**Target density of states near the Fermi level of Fe2Ni (CdI2 type): scan over thickness of a film with (10-11) faces**

Calculations with PBEsol in VASP were used to find the thickness of a film with (10-11) faces giving Fe2Ni (CdI2 type) a density of states near the Fermi level of 1.18 states/eV per atom, within 0.01 states/eV per atom. No runs were possible between or beyond the listed settings, which were 4, 5.9, 7.9 and 9.9 Å.

The search began at 9.9 Å, which gave 1.20 states/eV per atom. With the first run already at the end of the available settings and its result too high, only one side was left to search. The run at 5.9 Å followed and gave 1.12 states/eV per atom.

The results at 5.9 Å and 9.9 Å bracketed the target. A run at 7.9 Å, between them, gave 1.18 states/eV per atom. With 1.18 states/eV per atom at 7.9 Å, the target was reached. In all, three runs were made.